## Finding the pressure that sets the mean nearest-neighbour distance of FeCo2NiB4 (Pm)

For FeCo2NiB4 (Pm) we seek the pressure that brings its mean nearest-neighbour distance to 1.935 Å, allowing a tolerance of 0.001 Å. The calculations are run with PBE in VASP. Runs are available at 0, 4, 8 and 16 GPa only, so the answer must be sought among these settings.

We begin at 0 GPa and obtain 1.958 Å. Our value is too high at this stage. Since pressure usually brings the atoms closer together, the next setting to try is 8 GPa, and it gives 1.946 Å. A straight line through the last two runs reaches the target at about 15.3 GPa. The nearest available setting is 16 GPa, which gives 1.935 Å. The value is now close enough to 1.935 Å, and no further runs are needed.